### Finding the pressure that gives ZrTi2NbSi4 (Pmm2) the lattice parameter a we want

We run VASP with PBEsol on ZrTi2NbSi4 (Pmm2) and change the pressure until the lattice parameter a lands on 3.6074 Å, within 0.0030 Å. The settings we can actually compute are 0, 2.5, 5 and 10 GPa, and that is the full list.

Running first at 0 GPa, we get 3.6408 Å.

Right now we are too high. Here the physics helps: pressure usually shortens the lattice parameters. That points us to 2.5 GPa, which gives 3.6238 Å.

Fitting a straight line to the last two results, we land at roughly 4.9 GPa. The closest setting is 5 GPa, and there we get 3.6056 Å.

This one lands close enough to 3.6074 Å, inside the tolerance, and the search ends.